# A screen of crystals that contain cobalt for a given degree of spin polarisation near the Fermi level

Here we have 11 crystals that contain cobalt. We want one whose degree of spin polarisation near the Fermi level is 20.3 %, give or take 3.0 %. The runs use LAK in VASP 6.6.1, one candidate at a time. We already have the mean nearest-neighbour distance for all candidates from earlier calculations. They are listed below.

<table>
<tr><th>candidate</th><th>structure</th><th>mean nearest-neighbour distance (Å)</th></tr>
<tr><td>AlCoPt</td><td>half-Heusler</td><td>2.53</td></tr>
<tr><td>Fe3Co2Pt</td><td>P4/mmm</td><td>2.53</td></tr>
<tr><td>CoNi2Pt</td><td>C2/m</td><td>2.58</td></tr>
<tr><td>NbCo2Pt</td><td>Heusler</td><td>2.67</td></tr>
<tr><td>MnCo2Si</td><td>Heusler</td><td>2.45</td></tr>
<tr><td>CoNi3</td><td>Cu3Au type</td><td>2.51</td></tr>
<tr><td>NbCo2Ir</td><td>Heusler</td><td>2.65</td></tr>
<tr><td>Co2NiIr</td><td>P3m1</td><td>2.53</td></tr>
<tr><td>FeCo3</td><td>Cu3Au type</td><td>2.55</td></tr>
<tr><td>NbAlCo2</td><td>Heusler</td><td>2.61</td></tr>
<tr><td>Ba2CoMoO6</td><td>Fm-3m</td><td>2.15</td></tr>
</table>

For crystals that contain cobalt, earlier results link mean nearest-neighbour distance and degree of spin polarisation near the Fermi level. Where the mean nearest-neighbour distance is larger, the degree of spin polarisation near the Fermi level is mostly lower. This helps us pick candidates.

The first candidate is Ba2CoMoO6. Its degree of spin polarisation near the Fermi level comes out as 100.0 %. This is too high. So we pick a crystal with a larger mean nearest-neighbour distance: AlCoPt, with 2.53 Å. It gives 72.1 %. Too high. We need a larger mean nearest-neighbour distance, so we take NbCo2Pt (2.67 Å). It gives 3.0 %. The result is too low. A crystal with a smaller mean nearest-neighbour distance should help. We choose NbAlCo2, at 2.61 Å, and get 96.3 %. The straight line through the last two results reaches the target at a mean nearest-neighbour distance of about 2.66 Å, and NbCo2Ir (2.65 Å) is closest among those left. It gives 22.1 %. This crystal meets the target of 20.3 %. The search ends after five runs.